## Screening crystals of three elements for a target mean nearest-neighbour distance

Aim: a crystal among 12 crystals of three elements with a mean nearest-neighbour distance of 1.68 Å, within 0.03 Å. Method: vdW-DF3-opt2 in Quantum ESPRESSO 7.5, one candidate at a time. The table lists the known mean atomic mass of each candidate.

```
candidate          mean atomic mass (u)
LaAlO3 (R-3c)                     42.78
Zr3MoSi2 (Fmm2)                   70.97
AlPbTe3 (P-31m)                  123.40
AlWO4 (Cmmm)                      45.80
GaAgTe2 (P-4m2)                  108.20
ScBN2 (P3m1)                      20.95
ZrHfO4 (Pc)                       55.62
SnTeS (P4_2mc)                    92.79
GaAuS2 (I-42d)                    82.70
Ti3Cu2Mo (P4/mmm)                 61.11
LiIO3 (P6_3)                      36.37
Li2HfF6 (P-31m)                   34.04
```

I guide the choice by a trend seen in earlier results for crystals of three elements: those with a higher mean atomic mass mostly have a larger mean nearest-neighbour distance.

My first calculation is for Zr3MoSi2. It gives 2.69 Å.

Since the result exceeds the target, I choose ScBN2, with a lower mean atomic mass of 20.95 u. It yields 1.69 Å.

ScBN2 meets the target of 1.68 Å with 1.69 Å. The search took two runs.